# How to set the biaxial strain in the (0001) plane so that WTeSe (P6_3mc) reaches a chosen minimum direct gap

We want the biaxial strain in the (0001) plane at which WTeSe (P6_3mc) has a minimum direct gap of 1.36 eV, give or take 0.02 eV. The runs below use r2SCAN+D3(BJ) in the unnamed plane-wave code. You can't pick an arbitrary value here. Runs are possible only at -1.5, -0.75, 0, +0.75 and +1.5 %.

I started at +1.5 %, which gives 1.23 eV. Since the opening run sat at an extreme of the available settings and fell short, there is only one direction left to go. The next choice is therefore 0 %, which gives 1.40 eV. With the target bracketed by 0 % and +1.5 %, the next step is +0.75 %, which gives 1.31 eV. This is a case where the available settings are simply too coarse. The results for the neighbours 0 % and +0.75 % bracket 1.36 eV, but neither is within tolerance. The nearest is 0 %, at 1.40 eV. A straight-line interpolation between the two suggests about +0.33 %.